Looking through crystals of space group Cm for a given shear modulus

Goal: a shear modulus of 14 GPa, within 1 GPa, among 10 crystals of space group Cm. The shear modulus comes from PET-OMat-S calculations in UPET, one candidate at a time.

Earlier calculations provide the volume per atom for all candidates, listed here.

```json
[
  {"candidate": "Al5GaSb4P2", "volume per atom (Å³)": 26.784},
  {"candidate": "MnZn2Cd3O6", "volume per atom (Å³)": 14.887},
  {"candidate": "Ni3Sn2Sb2", "volume per atom (Å³)": 18.467},
  {"candidate": "Cu2AuAsSe3S", "volume per atom (Å³)": 22.671},
  {"candidate": "Ag2HgSiTeSe3", "volume per atom (Å³)": 28.079},
  {"candidate": "YZr2Al3Ni3", "volume per atom (Å³)": 16.686},
  {"candidate": "BiSb3Te3Se3", "volume per atom (Å³)": 33.427},
  {"candidate": "NbVAs4", "volume per atom (Å³)": 17.450},
  {"candidate": "Si3GeSn2", "volume per atom (Å³)": 25.724},
  {"candidate": "AlInBAs3", "volume per atom (Å³)": 21.615}
]
```

The choice is guided by earlier results for crystals of space group Cm. In these, crystals with a larger volume per atom mostly have a lower shear modulus. The calculation for YZr2Al3Ni3, the first candidate, gives 51 GPa. Since the value is too high, a larger volume per atom is needed. Al5GaSb4P2 has 26.784 Å³ and gives 32 GPa. The result is above the target. I turn to a crystal with a larger volume per atom, BiSb3Te3Se3 (33.427 Å³), which gives 14 GPa. This is the crystal that was looked for, so the search ends here.